Calculations with PET-OMat-S in UPET 0.3.1 are used to find the share of Zr replaced by Hf at which the formation energy of ScZr3N (Cmcm) comes to −0.7323 eV/atom, within 0.0002 eV/atom. The available runs cover 0, 33.3, 66.7, 83.3 and 100 % and nothing in between.

Starting from 0 %, the calculation gives −0.7327 eV/atom. The search began at one boundary of the settings, where the value proved too low. Moving to the only side left, it tries 33.3 % and finds −0.7322 eV/atom. This lies close enough to the target to end the search.